This memo records a search for the biaxial strain in the (001) plane at which HgCdSe2 (Cm) reaches a volume per atom of 28.789 Å³, give or take 0.030 Å³. All runs use PBEsol in the unnamed plane-wave code. I can run the calculation at -1.5, -0.75, 0, +0.75 and +1.5 % and at no other setting.

Starting point: -1.5 %, with a result of 28.167 Å³. It is known that stretching a crystal usually gives it more volume. The value I have is too low, so I stepped to -0.75 % on the appropriate side and obtained 28.341 Å³. The straight line through the last two results meets the target at about +1.18 %. At +1.5 %, the closest setting, the result is 28.801 Å³. That is within tolerance, so I stopped there.

For reference, I have collected all runs in the table that follows, in the order in which they were made.

```
strain (%)  volume per atom (Å³)
-1.5                      28.167
-0.75                     28.341
1.5                       28.801
```